Matching a target density among crystals of two elements

Using WC in GPAW, we calculate the density of 13 crystals of two elements one after another until one reaches 4.0 g/cm³ within 0.3 g/cm³. The table collects the mean atomic mass of the candidates, which we know before starting.

| candidate | structure | mean atomic mass (u) |
|---|---|---|
| HfO2 | fluorite | 70.2 |
| CsF | CsCl type | 76.0 |
| FeRh | CsCl type | 79.4 |
| GeTe | rock salt | 100.1 |
| PbS | rock salt | 119.6 |
| PdSe | rock salt | 92.7 |
| ScN | P6_3/mmc | 29.5 |
| TaS4 | P4/mcc | 61.8 |
| YMg | CsCl type | 56.6 |
| Au3Sn | Cu3Au type | 177.4 |
| NbP | rock salt | 61.9 |
| Si7Pb | Amm2 | 50.5 |
| MgS2 | R-3m | 29.5 |

Among crystals of two elements, a higher mean atomic mass mostly goes with a higher density in earlier results. We use this trend to choose the next candidate.

For Au3Sn, the first candidate, we obtain a density of 15.7 g/cm³.

This is too high, so we turn to a crystal with a lower mean atomic mass: Si7Pb, with 50.5 u, gives 3.8 g/cm³.

This crystal meets the requirement, and no further candidates need checking.